**Substitution energy across chlorine-doped crystals that contain sulfur: search for a target value**

Which of 8 chlorine-doped crystals that contain sulfur has a substitution energy of -0.255 eV, within 0.050 eV? The substitution energy is calculated with PBE in Quantum ESPRESSO 7.5, one candidate at a time. Earlier calculations give the distance to the site's neighbours of each candidate:

```
candidate  crystal structure                             defect  mean distance to neighbours (Å)
LiScS2                  R-3m         Cl-doped, cell of 28 atoms                             2.78
Cd2SeS                  P3m1         Cl-doped, cell of 36 atoms                             2.88
Cd4Se3S                P-43m         Cl-doped, cell of 32 atoms                             2.88
Zn3Se2S                 P3m1         Cl-doped, cell of 24 atoms                             2.62
SnS2                   Fd-3m         Cl-doped, cell of 24 atoms                             2.81
WS2                        –  Cl-doped, sheet, cell of 36 atoms                             2.52
PbS                rock salt         Cl-doped, cell of 32 atoms                             3.14
Pb2SeS                  R-3m         Cl-doped, cell of 28 atoms                             3.19
```

Among chlorine-doped crystals that contain sulfur, earlier results show that a larger distance to the site's neighbours mostly goes with a lower substitution energy, and the choice follows this.

1. Starting with Cl-doped Zn3Se2S gives 1.085 eV.
2. Above target, so the search moves to a larger distance to the site's neighbours: Cl-doped PbS at 3.14 Å gives -0.211 eV.

With a result matching -0.255 eV, this crystal is the one looked for. It took two runs.